The task is to find the biaxial strain in the (0001) plane at which the in-plane stress of Mn5Si3 (P6_3/mcm) reaches 2.6 GPa, within 0.5 GPa. We answer this with r2SCAN calculations in VASP. In this workflow the setting can take the values -1, -0.5, +0.5 and +1 % and nothing in between.

Our first setting is +1 %. The result is 5.3 GPa.

The next run uses +0.5 %. It was chosen because the value so far is too high and because more stretching needs more tensile stress. The result is 2.7 GPa. With that, the target is reached within the tolerance and the workflow stops.